### Biaxial strain in the (001) plane and the minimum optical phonon frequency of GaAlAs2 (P-4m2)

Question: at which biaxial strain in the (001) plane does the minimum optical phonon frequency of GaAlAs2 (P-4m2) reach 68.32 cm⁻¹, within 0.50 cm⁻¹? Answered by calculations with PBEsol in VASP. The admissible settings are -4.5, -3, -1.5 and 0 %, and no others.

Starting at 0 %: 71.26 cm⁻¹.

Since the first run already sat at an end of the range and came out too high, every remaining candidate lies on one side of it. Next: -1.5 %. Result: 68.04 cm⁻¹.

This is close enough to the target, and the search ends here after two runs.